The question here is at which share of Ta replaced by Nb the volume per atom of Ta2Se3 (P2_1/m) reaches 19.397 Å³, within 0.005 Å³. Calculations with PBEsol in VASP 6.6.1 answer it. Keep in mind that we can only run the calculations at 0, 25, 50, 75 and 100 %, so the answer has to be one of those settings.

At 75 %, the starting point, the result is 19.466 Å³. That lies above the target, and from one run there is no way to know the right direction. So I checked 100 %, and it gives 19.497 Å³.

From the last two runs, a linear estimate gives about 19 %. Taking the nearest available setting, 25 %, the result is 19.415 Å³. A straight line through the last two runs reaches the target at about 9 %. The nearest setting available is 0 %, which gives 19.398 Å³. This is close enough to the target of 19.397 Å³, and the search ends after four runs.